WS2 (P6_3/mmc): finding the pressure that gives a chosen lattice parameter a

The question is which pressure gives WS2 (P6_3/mmc) a lattice parameter a of 3.137 Å, to within 0.001 Å. I answered it with PBE+D3(BJ) calculations in VASP. Runs are only available at 0, 1, 2 and 3 GPa.

Starting at 0 GPa: 3.154 Å.

Since pressure usually shortens the lattice parameters and the value so far is too high, 2 GPa is the next setting to try. It gives 3.137 Å. Close enough to 3.137 Å, so that ends the search after two runs.